**Strain along [110] under uniaxial stress required for a target transverse strain in TiTaNbC3 (I4mm)**

Target: a transverse strain of -0.17 % for TiTaNbC3 (I4mm), within 0.02 %. Parameter: strain along [110] under uniaxial stress. Method: MACE-MPA-0 in MACE 0.3.16. Runs are limited to -1, -0.5, +0.5 and +1 %.

The first run, at +0.5 %, gives -0.09 %.

The last value is too high. Because a crystal that is stretched in one direction usually shrinks across it, the search moves to +1 %. The result there is -0.18 %. The result is within the tolerance, so no further runs are needed. Total: two runs.